Target: a band gap of 3.533 eV (tolerance 0.050 eV) among 12 crystals that contain sulfur. I run HSE06@PBE in GPAW 26.7.0 on one candidate after another. The geometries come from an earlier relaxation with PBE+D3(BJ). The mean atomic mass of each candidate, known before the search:

```
candidate       structure  mean atomic mass (u)
AlPS4               P-42c                  31.0
SbAsTe2S              R3m                  96.8
Al4Se3S             P-6m2                  47.1
As4Se2S2BrCl3          Pm                  59.0
InPTe2S2               C2                  77.5
Mo4TeSe4S3             Pm                  77.0
Mo2SeS3              C2/m                  61.2
Al4In4Te2Se3S3       P3m1                  72.2
GeSnSe2S2            P2/m                  68.9
Ga3InSeS3            P3m1                  62.4
HfS2                 Pa-3                  80.9
Sn3Se2S4             C2/m                  71.4
```

Among crystals that contain sulfur, a higher mean atomic mass has mostly gone with a smaller band gap in earlier results, so I let the mean atomic mass guide my choice.

Run 1 is Ga3InSeS3, giving 1.903 eV. That is below the target. I move to a lower mean atomic mass and take AlPS4 (31.0 u), which gives 3.499 eV. This crystal meets the target of 3.533 eV, and the search is over.